The minimum optical phonon frequency of MoN (WC type) should reach 513.63 cm⁻¹, within 3.00 cm⁻¹. The biaxial strain in the (10-10) plane needed for this is found by PBEsol calculations in the unnamed code. The available settings are limited to -3, -2, -1 and 0 %.

A first run at 0 % gives 506.75 cm⁻¹. With the value of the first run too low at the extreme setting, the search can proceed in one direction only. It continues with −2 %, giving 527.08 cm⁻¹.

The last two runs, joined by a straight line, point to about −0.7 %. The nearest setting, −1 %, gives 520.05 cm⁻¹. With the target of 513.63 cm⁻¹ falling between the results for the neighbouring settings −1 % and 0 %, and neither within tolerance, the search ends without a match. The best available setting is −1 %, giving 520.05 cm⁻¹. The target would be reached at about −0.5 % on a straight line between the two.